Calculations with PET-OMat-S in UPET 0.3.1 are used to find at which share of Ag replaced by Pt the lattice parameter a of Ag (fcc) comes to 4.1117 Å, within 0.0020 Å. The choice of setting is limited to 0, 3.7, 6.25 and 12.5 %.

At 3.7 %, the first run gives 4.1392 Å. The value is above the target. To find the direction, we run at 12.5 % and get 4.1108 Å.

The target is met within the tolerance, and the search is complete. The exact target of 4.1117 Å lies at about 12.22 %, by interpolation between runs.